This page records a search among 8 crystals of three elements for a minimum direct gap of 3.702 eV, with a tolerance of 0.090 eV. Each candidate is calculated in turn with HSE06@PBE in GPAW 26.7.0. Before these calculations, all structures had been relaxed using rev-vdW-DF2.

The table below gives the mean atomic mass of each candidate, which is already known.

| candidate | structure | mean atomic mass (u) |
|---|---|---|
| As4Te3S3 | Cm | 78 |
| Pb8SeS7 | Fmm2 | 123 |
| CdSn3O4 | Cm | 67 |
| W2TeSe3 | P3m1 | 122 |
| MoSeS | P6_3mc | 69 |
| AlGaO3 | R3m | 29 |
| AlBN2 | Pmma | 16 |
| CdPbO2 | P4/nmm | 88 |

The choice is guided by earlier results for crystals of three elements, in which candidates with a higher mean atomic mass mostly have a smaller minimum direct gap.

The search begins with Pb8SeS7, giving 1.513 eV. The value falls short of the target, which points to a lower mean atomic mass. The next candidate is AlGaO3, with 29 u, giving 3.645 eV. This crystal is the one sought, which ends the search after two runs.